**Target formation energy in crystals of space group C2/m: candidate search**

Which of 11 crystals of space group C2/m has a formation energy of -1.2856 eV/atom, within 0.0700 eV/atom? The formation energy is calculated with r2SCAN+D3(BJ) in the unnamed code for one candidate at a time.

Previously calculated mean nearest-neighbour distances of the candidates are as follows.

| candidate | mean nearest-neighbour distance (Å) |
|---|---|
| BiSbSe3 | 2.680 |
| Mg2V2O7 | 1.770 |
| BiSbS3 | 2.540 |
| KSn2BiO6 | 2.078 |
| ZrTiSe4 | 2.588 |
| Ge3As2P | 2.393 |
| TiW2SnS8 | 2.420 |
| Ga2Se5 | 2.420 |
| Zr3Se2S4 | 2.581 |
| BiSbTe3 | 2.905 |
| Ti3CN2 | 2.108 |

Guide for the choice: in earlier results on crystals of space group C2/m, those with a larger mean nearest-neighbour distance mostly had a higher formation energy.

The search begins with Ge3As2P, which gives -0.0417 eV/atom. A candidate with a smaller mean nearest-neighbour distance should bring the value down. The next one is Mg2V2O7, whose mean nearest-neighbour distance is 1.770 Å, and it gives -2.7729 eV/atom. Linear estimate: target at mean nearest-neighbour distance ≈ 2.109 Å. The closest remaining candidate, Ti3CN2 at 2.108 Å, gives -1.7427 eV/atom. In total, three runs were made. The wanted mean nearest-neighbour distance was expected between 2.108 Å and 2.393 Å, judging by the results and the rule that directed the search. The untried candidates all lie outside this range. The closest result belongs to Ti3CN2: -1.7427 eV/atom.